## Which of the crystals of space group I4/mmm has the Debye temperature we want?

In this exercise I search 13 crystals of space group I4/mmm for a Debye temperature of 401 K, within 20 K, calculating one candidate at a time with PET-MAD-S 1.6 in UPET. Earlier calculations give the volume per atom for each candidate, as listed here.

| candidate | volume per atom (Å³) |
|---|---|
| Zn2CdBr4F2 | 24.499 |
| RbI3 | 43.325 |
| ZnCd2N2 | 14.402 |
| Hf2TaC3 | 11.948 |
| SrCa2F6 | 14.390 |
| Hf3C2N | 12.198 |
| SnPb4Se5 | 29.175 |
| Sr2HfSe4 | 29.275 |
| Ti2VC3 | 9.835 |
| YSc2InN4 | 12.581 |
| V2Ga | 13.749 |
| ZrNb2CN2 | 11.490 |
| Zr2N2O | 17.793 |

Among crystals of space group I4/mmm, earlier results show that a larger volume per atom mostly comes with a lower Debye temperature. So I use the volume per atom to decide which candidate to try.

1. I begin the search with Zn2CdBr4F2 and obtain 213 K.
2. I need a higher value, so I go to a crystal with a smaller volume per atom. For ZnCd2N2, with 14.402 Å³, I get 322 K.
3. This is too low, so I take a crystal with a smaller volume per atom next: ZrNb2CN2, whose volume per atom is 11.490 Å³. It gives 602 K.
4. By a straight line through the two latest results, the target should lie at a volume per atom near 13.580 Å³. The remaining crystal closest to this is V2Ga (13.749 Å³). Its result is 396 K.

With this result I have found the crystal I was looking for.